Determination of the thickness of a film with (110) faces that gives In2Au (antifluorite) a specified mean nearest-neighbour distance

Calculations with PET-OMat-S in UPET 0.3.1 are used to find the thickness of a film with (110) faces at which the mean nearest-neighbour distance of In2Au (antifluorite) comes to 2.8746 Å, to within 0.0010 Å. Calculations are available only at 4.6, 6.9, 9.2 and 11.6 Å.

Starting at 9.2 Å, the calculation gives 2.8714 Å. The value is lower than the target. To establish which way to proceed, a second calculation is performed at 11.6 Å, which yields 2.8709 Å.

The change went in the wrong direction, so the search turns to the opposite side. At 6.9 Å the value is 2.8741 Å. This satisfies the tolerance. The search therefore ends, having required three runs in total.